The elastic constant C13 of 14 crystals of space group P-6m2 that contain platinum is computed candidate by candidate at the PET-OMat-S level in UPET until a value of 181.5 GPa within 6.0 GPa is obtained. The following table lists the candidates together with their formation energy, taken from earlier calculations.

| candidate | formation energy (eV/atom) |
|---|---|
| Sr2Cd5Pt5 | −0.4741 |
| Cu6PtIr | 0.0090 |
| PtRu5 | 0.0057 |
| FePt9 | −0.0151 |
| Pd2Pt2SiGe | −0.3554 |
| AlInCu2Pt2 | −0.3757 |
| CoCu6Pt | 0.0403 |
| Co2Pt2SiGe | −0.2554 |
| Co3Pt2Re3 | −0.0209 |
| DyFePt4 | −0.5667 |
| Sr2AgPtAs2 | −0.8842 |
| SrAlPt | −0.8041 |
| CoCuPt2 | −0.0926 |
| NiPtRu2 | 0.1499 |

In previous results for crystals of space group P-6m2 that contain platinum, the formation energy and the elastic constant C13 tend to rise together, so a higher formation energy is taken to indicate a higher elastic constant C13 when candidates are selected. Calculation of the first candidate, PtRu5, gives 165.4 GPa. Since this result is too low, a crystal with a higher formation energy is selected next: CoCu6Pt, with 0.0403 eV/atom, which gives 100.0 GPa. Contrary to expectation, the result for CoCu6Pt departs further from the target. The formation energy thus provides only a partial guide, and the search goes on. A higher formation energy is sought next because the value is too low, and NiPtRu2, with a formation energy of 0.1499 eV/atom, gives 179.8 GPa. This crystal is therefore the one sought, and the search was ended after three runs.